In this example we had 14 crystals that contain oxygen and wanted to find one with a volume per atom of 11.3 Å³, within 0.4 Å³. We calculated the volume per atom with HSE06 in VASP, one candidate at a time.

The mean atomic mass of each candidate was known beforehand and is listed below.

| candidate | mean atomic mass (u) |
|---|---|
| GaSiO3 (P-31m) | 29.2 |
| NaFeAs2O6 (R3) | 32.5 |
| ZrTeO (P4/nmm) | 78.3 |
| CaZrO3 (I4/mcm) | 35.9 |
| Ca3SnO (Pm-3m) | 51.0 |
| CaSn2O5 (C2/c) | 44.7 |
| Sr2AgAuO4 (C2/m) | 68.0 |
| ScAlO3 (R3c) | 24.0 |
| SiO2 (P6_222) | 20.0 |
| BaSr3Ni4O8 (Imm2) | 47.7 |
| NaFeBi2O6 (R3) | 59.3 |
| SnPbO3 (I4/mcm) | 74.8 |
| YAlO3 (cubic perovskite) | 32.8 |
| KNaNb2O6 (P4/mmm) | 34.4 |

Among crystals that contain oxygen, a higher mean atomic mass had mostly gone together with a larger volume per atom in earlier results. This pattern helped us decide which candidate to try. Our first calculation was for ZrTeO, which gave 20.8 Å³. This was too high, so next we chose a crystal with a lower mean atomic mass: GaSiO3, whose mean atomic mass is 29.2 u. It gave 11.4 Å³. This was the crystal we had been looking for, so the search stopped here.